Tuning the volume per atom of LuZn (CsCl type) by biaxial strain in the (001) plane

At what biaxial strain in the (001) plane is the volume per atom of LuZn (CsCl type) equal to 19.817 Å³, within 0.020 Å³? PBEsol calculations in VASP 6.6.1 give the answer. The available settings are -2.4, -1.6, -0.8 and 0 %, and no others can be run.

A run at 0 % yields 20.256 Å³. -0.8 % comes next, because stretching a crystal usually gives it more volume and the value so far is too high. It gives 20.126 Å³.

A linear estimate from the last two runs puts the target near -2.70 %. The closest setting, -2.4 %, gives 19.831 Å³. At -2.4 % the result is 19.831 Å³, which meets the target of 19.817 Å³ after three runs.